### Selecting a crystal by effective electron mass among crystals that contain tellurium

Question: which of the 8 crystals that contain tellurium has an effective electron mass of 0.046 mₑ, within 0.007 mₑ? The effective electron mass is calculated with PBEsol in GPAW 26.7.0, one candidate at a time. The table lists the band gap of each candidate as obtained in earlier calculations.

| candidate | structure | band gap (eV) |
|---|---|---|
| Mg5CdTe5Se | Cm | 1.88 |
| Cd5Te4Se | R3m | 0.37 |
| Li2Ga2TeSe3 | C2 | 1.94 |
| MnHgTe2 | Cm | 0.36 |
| BaSnTe2 | R-3m | 1.19 |
| TaCu3TeSe3 | R3m | 1.33 |
| ZnCd2Te3 | Cmc2_1 | 0.78 |
| Na2Li2TeSe | R3m | 2.08 |

Trend for crystals that contain tellurium from earlier results: larger band gap, mostly larger effective electron mass. The candidates are chosen accordingly.

Run 1, BaSnTe2: 0.194 mₑ. Too high, so a crystal with a smaller band gap is next: ZnCd2Te3, with band gap 0.78 eV. It gives 0.067 mₑ. Above the target, so the choice moves to a smaller band gap. Cd5Te4Se (0.37 eV) gives 0.050 mₑ. The result matches the target 0.046 mₑ, so this is the crystal looked for. The search stops after three runs.